The pressure at which C (diamond) reaches a target minimum direct gap

Target: a minimum direct gap of 7.072 eV for C (diamond), within 0.006 eV, reached by adjusting the pressure. Method: GLLB-SC, in GPAW. The geometries come from a prior relaxation with PBEsol, a method other than the one used for the properties. We can perform runs at 0, 4, 8, 12 and 16 GPa, but at no other settings.

A first calculation at 0 GPa returns 7.039 eV.

The starting setting was the most extreme one available, and the value it produced was too low. It follows that the answer must lie among the settings on one side only. The next step therefore takes 4 GPa, with the result 7.069 eV. This value satisfies the tolerance, so the protocol stops at this point.